Objective: find the share of C replaced by P at which the density of states near the Fermi level of TaC (rock salt) reaches 0.63 states/eV per atom within 0.01 states/eV per atom. Each run is an LDA calculation in VASP. Runs are available only at the following settings: 25, 50, 75 and 100 %.

First run: setting 75 %, result 0.55 states/eV per atom. Since the value falls short of the target and a single point gives no slope, a run at 100 % follows. Result: 0.63 states/eV per atom. The result agrees with the target of 0.63 states/eV per atom within the tolerance. The search is complete after two runs.